In this exercise I search 14 crystals of space group C2 for a minimum direct gap of 1.13 eV, within 0.10 eV, calculating one candidate at a time with PBEsol in GPAW 26.7.0. Before starting, I list the volume per atom of the candidates, which earlier calculations have already provided.

```
candidate     volume per atom (Å³)
Al2Cu2SeS3                   18.93
Si2GeSnO8                    15.21
Si2Se3S                      24.48
Ga2Cu2Se3S                   20.88
La2TaNbO8                    13.54
SiO2                         17.38
ZrHf2Si2GeN8                 11.95
Cd2Ge2AsP3                   22.83
BiSbS3                       24.29
Te8O                         28.86
ZnHgSnSe2S2                  25.25
AuAsP2O7                     12.88
TiC3O8                        8.83
AuAsP2Se7                    26.49
```

I choose the candidates using a trend from earlier results: among crystals of space group C2, the minimum direct gap is mostly smaller where the volume per atom is larger.

My first calculation is for TiC3O8, which gives 2.55 eV.

Too high. The next candidate should have a larger volume per atom, so I pick Si2GeSnO8 (15.21 Å³), which gives 3.37 eV.

Against the rule of thumb, Si2GeSnO8 takes me further from the target. The volume per atom alone does not decide the result, and I go on. Since the value is too high, I move to BiSbS3, whose volume per atom is larger at 24.29 Å³. The result is 1.11 eV.

So this crystal is the one I wanted, and I stop here.